Screening crystals that contain aluminium for a target Debye temperature

The question is which of 11 crystals that contain aluminium has a Debye temperature of 636.4 K, within 20.0 K. I calculate the Debye temperature with MACE-MPA-0 in MACE, one candidate at a time.

The table below lists the mean atomic mass of each candidate, which is already known.

| candidate | structure | mean atomic mass (u) |
|---|---|---|
| ZrTaAlC | P3m1 | 77.79 |
| ScAl2InO6 | Cm | 30.97 |
| ScAlIn2O6 | Cm | 39.76 |
| ScAlGa2O6 | R3 | 30.74 |
| Ti3Al2MoN2 | P3m1 | 40.19 |
| TiAlPt2 | P4/mmm | 116.25 |
| AlGaIn6Te7S | Cm | 106.93 |
| LaYAl2O6 | R-3 | 37.78 |
| AlGe2Sn | Pmm2 | 72.74 |
| Ca4AlGa3Si4H4 | P3m1 | 32.05 |
| Al2AgAu | Pm | 89.70 |

For crystals that contain aluminium, earlier results show the Debye temperature mostly falling as the mean atomic mass rises. I use this to pick the next candidate.

ScAlIn2O6 goes first, at 427.6 K. The value is too low. Next is ScAlGa2O6, with a lower mean atomic mass of 30.74 u, and it gives 629.9 K. That is within the tolerance, so this is the crystal the search was for.